Which of 14 crystals that contain iridium has a mean nearest-neighbour distance of 2.72 Å, within 0.01 Å? Candidates were calculated one after another with r2SCAN in GPAW. For every candidate, the mean atomic mass is available beforehand, as listed below.

| candidate | structure | mean atomic mass (u) |
|---|---|---|
| AgPt2IrMo4 | Pmm2 | 134.3 |
| Al4CuIr | P4/mmm | 60.6 |
| PdIr5 | P-3m1 | 177.9 |
| NbIr | Pmma | 142.6 |
| Pd5IrSi2Ge | Amm2 | 94.8 |
| IrRu | P-3m1 | 146.6 |
| Zr2Ir | I4/mcm | 124.9 |
| LiIr2Sn | Heusler | 127.5 |
| BaIrO3 | cubic perovskite | 75.5 |
| Al6CoPtIr4 | P4/mmm | 98.7 |
| AlIr3 | Cu3Au type | 150.9 |
| Ir3Ge7 | Im-3m | 108.5 |
| IrMoSiGe | Pmm2 | 97.2 |
| TiAlCoIr | P4mm | 81.5 |

Among crystals that contain iridium, a higher mean atomic mass has mostly gone with a larger mean nearest-neighbour distance in earlier results. The search was guided by this relation.

With IrMoSiGe as the first candidate, the mean nearest-neighbour distance is 2.60 Å. With the value below the target, we turned to LiIr2Sn, whose mean atomic mass is higher at 127.5 u, giving 2.67 Å. Assuming a linear relation between the last two points, the target corresponds to a mean atomic mass of roughly 149.1 u. Among the candidates left, AlIr3 is closest at 150.9 u, and it yields 2.71 Å. Accordingly, this is the crystal being sought, found after three runs.